Target: a minimum direct gap of 2.4 eV, within 0.1 eV. Candidates: 11 crystals of three elements. Method: AM05 in SIESTA, one candidate per run. For each candidate, the mean nearest-neighbour distance from earlier calculations is as follows:

\begin{tabular}{lrr}
\hline
candidate & structure & mean nearest-neighbour distance (Å) \\
\hline
Al3Sb2As & I-4m2 & 2.5910 \\
CdHgS2 & Cm & 2.5416 \\
Si2N2O & Cmc2\_1 & 1.6788 \\
ZrHfO4 & P2\_1 & 2.0615 \\
ScTaO4 & C2/m & 1.9339 \\
MgZn3O4 & Amm2 & 1.9512 \\
GaAlN2 & P-4m2 & 1.9125 \\
AlGa2As3 & Cm & 2.4704 \\
Pb5Te4S & I4/mmm & 3.1250 \\
Pb3Te2Se & P-3m1 & 3.1646 \\
GaCuS2 & I-42d & 2.2926 \\
\hline
\end{tabular}

The choice draws on earlier results for crystals of three elements: there, a larger mean nearest-neighbour distance usually comes with a smaller minimum direct gap. The search starts with GaCuS2, which gives 1.0 eV. This is too low, so the next candidate has a smaller mean nearest-neighbour distance: ScTaO4, at 1.9339 Å. It gives 4.1 eV. Drawing a straight line through the two latest points gives a mean nearest-neighbour distance near 2.1306 Å, so ZrHfO4 (2.0615 Å) is next. It gives 4.1 eV. After three runs, the search stops without a result. The results and the search rule place the wanted mean nearest-neighbour distance between 2.0615 Å and 2.2926 Å. None of the untried candidates lies in this interval. The nearest value came from GaCuS2: 1.0 eV.